This search looks for the strain along [0001] under uniaxial stress that gives Cs2Ba3Sr3 (R3m) a uniaxial stress of 0.309 GPa ± 0.030 GPa. The runs are made with PET-OMat-S in UPET. The available settings are limited to -2, -1, +1 and +2 %.

The first run, at -2 %, gives -0.357 GPa. So far the value is too low. It is known that more stretching needs more tensile stress. This points to +1 % as the next setting. The result is 0.164 GPa.

A linear estimate from the last two runs puts the target at about +1.8 %. The closest setting on offer is +2 %. It gives 0.311 GPa. This lies within the tolerance. The search ends after three runs.